This entry records the search for the biaxial strain in the (0001) plane at which the mean nearest-neighbour distance of Na3Sb (P6_3/mmc) reaches 3.114 Å, within 0.002 Å. Each run is a PBEsol calculation performed in the unnamed plane-wave code. Calculations are available only at the following settings: -1.5, -0.75, 0, +0.75 and +1.5 %.

The search begins at 0 %, where the result is 3.105 Å. So far the result is too low. It is known that stretching a crystal usually moves its atoms apart. The search therefore moves to +0.75 %, which yields 3.113 Å. This lies within the tolerance around the target of 3.114 Å, and the search ends after two runs.